# Finding a crystal with a target density among crystals that contain gold

Here we search among 10 crystals that contain gold for a crystal with a density of 13.254 g/cm³, give or take 0.200 g/cm³. Each candidate is calculated separately with MACE-MPA-0 in MACE. To guide the search, we use the mean atomic mass, which is already known for every candidate and is listed in the following table.

```
candidate           mean atomic mass (u)
Cu2Ag3Au3 (P-4m2)                 130.20
BaAu2PbO4 (C2/m)                  100.31
NbAu (P4/mmm)                     144.94
GaAuPd2Sn (P3m1)                  119.65
In2AuSb2 (Aea2)                   134.03
AuPd3 (Cu3Au type)                129.06
InAuSn (Amm2)                     143.50
AuSbO2 (R-3m)                      87.68
In3NiAg2Au9 (P3m1)                159.44
Ta8Au (I4/mmm)                    182.73
```

We can let earlier results guide the search. Among crystals that contain gold, those with a higher mean atomic mass have mostly also shown a higher density.

Our first choice is GaAuPd2Sn. Its density turns out to be 10.408 g/cm³. This is too low, so we next try a crystal with a higher mean atomic mass: NbAu, whose mean atomic mass is 144.94 u. It gives 13.216 g/cm³. Since this result falls within the tolerance, we have found the crystal that matches 13.254 g/cm³, after two runs.